Exercise: which of 13 crystals of space group Pm has a band gap of 2.75 eV, within 0.10 eV? The band gap is calculated with PBE in Quantum ESPRESSO, one candidate at a time. For every candidate we already know the mean atomic mass. The table gives it.

| candidate | mean atomic mass (u) |
|---|---|
| Cu2Se3S | 66.0 |
| BaSr7Zn4S12 | 58.2 |
| Cu2Ag3PdSn2 | 99.3 |
| Zn7HgSe7S | 77.7 |
| HfSi3Pb2N8 | 56.4 |
| AlGa2BN4 | 29.2 |
| Pt2Ir2Si3Ge | 116.4 |
| Al7BN8 | 19.5 |
| Al2AsP | 40.0 |
| TiNiPt2Si4 | 76.1 |
| HfTiSi2O8 | 34.2 |
| TiAlGa2P4 | 42.3 |
| MgZn7O8 | 38.1 |

To choose, we look at earlier results for crystals of space group Pm. There, a smaller band gap mostly goes with a higher mean atomic mass.

1. The search begins with Cu2Se3S, which gives 0.00 eV.
2. The value is below the target. The next candidate should have a lower mean atomic mass. We take Al7BN8, whose mean atomic mass is 19.5 u. The result is 3.93 eV.
3. Fit a straight line to the last two results. The target then lies at a mean atomic mass of roughly 33.5 u. So we take HfTiSi2O8, whose mean atomic mass is 34.2 u. It gives 1.80 eV.
4. Draw a straight line through the last two points. It meets the target near a mean atomic mass of 27.6 u. The closest remaining candidate is AlGa2BN4 (29.2 u). The result is 2.76 eV.

This crystal is the one we were looking for.